# Finding the pressure that gives ZrHf2Cr3N6 (Amm2) a target lattice parameter b

At which pressure does the lattice parameter b of ZrHf2Cr3N6 (Amm2) come to 4.3248 Å, within 0.0030 Å? To answer this, PBEsol calculations are run in VASP at several settings. The set of settings for which runs can be carried out is fixed to 0, 4, 8 and 12 GPa.

A first run is made at 0 GPa. It gives 4.3684 Å.

The current result is too high. Since pressure usually shortens the lattice parameters, the next setting is chosen on the side that corrects this, which is 8 GPa. It gives 4.3262 Å.

This value matches 4.3248 Å within the tolerance, which ends the search.